The question is which of 14 crystals of space group Immm has a volume per atom of 23.96 Å³, within 0.60 Å³. The volume per atom is calculated for one candidate at a time with WC in SIESTA 5.4.2.

Below are the candidates together with their mean atomic mass, which is known already.

| candidate | mean atomic mass (u) |
|---|---|
| Sc4AlN5 | 27.68 |
| Sc2GaN3 | 33.61 |
| Ba2SrCaO8 | 44.20 |
| Sn3TeSe2 | 106.95 |
| GaIn2N3 | 56.90 |
| Ba2PdO3 | 71.51 |
| Na3BrCl2 | 36.63 |
| LiC | 9.48 |
| ZrTiGe2O8 | 34.36 |
| CrB4 | 19.05 |
| Ge2SnSe3 | 83.48 |
| Hf3GeO8 | 61.34 |
| ZrTiSi2O8 | 26.94 |
| Ti3GeO8 | 28.69 |

For crystals of space group Immm, earlier results show that the volume per atom is mostly larger where the mean atomic mass is higher, so the search follows that trend.

The first candidate is Ti3GeO8, and its volume per atom comes out at 10.25 Å³.

The value falls short, so the next choice is Ba2PdO3, whose mean atomic mass of 71.51 u is higher. Its result is 17.18 Å³.

Being too low, this calls for a candidate with a mean atomic mass that is higher. Sn3TeSe2, at 106.95 u, gives 28.71 Å³.

Drawing a straight line through the two most recent results suggests a mean atomic mass near 92.35 u, so the next candidate is Ge2SnSe3, with 83.48 u, which yields 24.06 Å³.

This crystal fits the requirement, so no further candidates need to be checked.